The aim is to find, among 9 crystals that contain phosphorus, a crystal with a mean nearest-neighbour distance of 2.01 Å within 0.02 Å. Candidates are calculated one after another with SevenNet-l3i5 in SevenNet. The known values of the mean atomic mass for all candidates are as follows.

```
candidate    structure  mean atomic mass (u)
YNi2P2          I4/mmm                    54
AlInAsP     I2_12_12_1                    62
Zr4Ni3P8         P-4m2                    53
In4AsP3           Amm2                    78
Mg3Ag2P2Te      P4/mmm                    60
Ga7As5P2           R3m                    66
In7SbAs2P4          Cm                    86
AlPO4              I-4                    20
Ga3PN2          P6_3mc                    45
```

For crystals that contain phosphorus, earlier results suggest that the mean atomic mass and the mean nearest-neighbour distance tend to rise together. Candidates with a higher mean atomic mass are therefore expected to have a larger mean nearest-neighbour distance. We start with AlInAsP, which gives 2.47 Å. The result lies above the target. The next candidate therefore has a lower mean atomic mass: Zr4Ni3P8, at 53 u, which gives 2.45 Å. To bring the value down, the search moves to a lower mean atomic mass. With 20 u, AlPO4 is chosen, and it gives 1.57 Å. Too low. A higher mean atomic mass should help, so Ga3PN2 (45 u) comes next and yields 2.01 Å. This is the crystal that was sought, and no further candidates need to be checked.